Among 11 crystals of space group Fm-3m that contain oxygen, we search for one with a minimum direct gap of 2.30 eV within 0.09 eV, calculating each candidate separately with PBEsol in CP2K. The crystal structures used here had previously been relaxed with PBE.

For every candidate, the mean atomic mass is known in advance:

| candidate | mean atomic mass (u) |
|---|---|
| Sr2AlSbO6 | 42.00 |
| Ba2TaBiO6 | 76.06 |
| NaLaHf2O6 | 61.49 |
| Ba2MgTeO6 | 52.26 |
| TaPb2BiO6 | 90.03 |
| MgPb2TeO6 | 66.23 |
| Ba2ZnMoO6 | 53.20 |
| Sr2TaAlO6 | 47.92 |
| TaPb2SbO6 | 81.31 |
| TaPb2AsO6 | 76.63 |
| Ba2YTaO6 | 64.05 |

Among crystals of space group Fm-3m that contain oxygen, earlier results show that the minimum direct gap is mostly smaller where the mean atomic mass is higher. This rule guides the search.

The first candidate is TaPb2SbO6, whose minimum direct gap comes out as 0.46 eV. To bring the value up, the next candidate has a lower mean atomic mass: Ba2ZnMoO6 (53.20 u). It returns 2.32 eV. That result matches the target of 2.30 eV, and the search stops after two runs.